We look for a work function of 4.683 eV, within 0.050 eV, among 12 films with (100) faces that contain silicon. One crystal is calculated at a time. The method is PBEsol, and the program is VASP 6.6.1.

The table below lists the mean nearest-neighbour distance of each candidate. These values come from earlier calculations.

```
candidate	crystal structure	film	mean nearest-neighbour distance (Å)
Ti2Ni2SiGe(100)	Pmn2_1	5.5 Å	2.37
CoNi2IrSi8(100)	–	8 Å, Ir at the surface	2.31
CoNiSi2(100)	P2_1	8.8 Å	2.25
SiC(100)	Ama2	7.2 Å	1.72
TiNiSi(100)	Pnma	6.1 Å	2.33
NbSiAs(100)	P4/nmm	3.5 Å	2.51
ZrTiPt2Si2(100)	Pmn2_1	3.8 Å	2.52
TiMnSi2(100)	Pmn2_1	7.5 Å	2.38
LaMnRuSi2(100)	I-4m2	6.1 Å	2.51
NbWSi4(100)	Cmmm	4.6 Å	2.51
CoCuSi2(100)	Pmn2_1	10.2 Å	2.25
HfTiSi2(100)	–	7 Å, Ti at the surface	2.48
```

Earlier results for films with (100) faces that contain silicon show a trend. Those with a larger mean nearest-neighbour distance mostly have a smaller work function. This trend guides the choice of candidates.

The first candidate is CoNiSi2(100). Its work function comes out as 5.031 eV. The value exceeds the target. The search moves to a larger mean nearest-neighbour distance. HfTiSi2(100) has 2.48 Å and gives 3.837 eV. A linear estimate from the last two results points to a mean nearest-neighbour distance near 2.32 Å. The closest remaining candidate is CoNi2IrSi8(100) (2.31 Å). Its result is 5.042 eV. A straight line through the last two results puts the target at a mean nearest-neighbour distance of about 2.36 Å. Of the crystals left, Ti2Ni2SiGe(100) comes nearest, with 2.37 Å. It gives 4.584 eV. The last result is too low. A smaller mean nearest-neighbour distance should help, so TiNiSi(100) (2.33 Å) is calculated. It gives 4.660 eV. This matches the target of 4.683 eV within the tolerance. The search ends with this crystal.